### Finding the biaxial strain in the (001) plane that gives Sr2ZrSnO6 (P4/m) a chosen minimum direct gap

In this search, the setting that changes is the biaxial strain in the (001) plane, and the goal is a minimum direct gap of 3.75 eV for Sr2ZrSnO6 (P4/m), within 0.02 eV. All runs use PBEsol in GPAW. Only the following settings can be computed: -1, 0, +1 and +2 %.

A first calculation at 0 % yields 3.89 eV.

The value is above the target, but from one run we cannot yet tell which way the setting should change. A second run at +1 % gives 3.76 eV.

This is close enough to the target of 3.75 eV, so the search stops after two runs.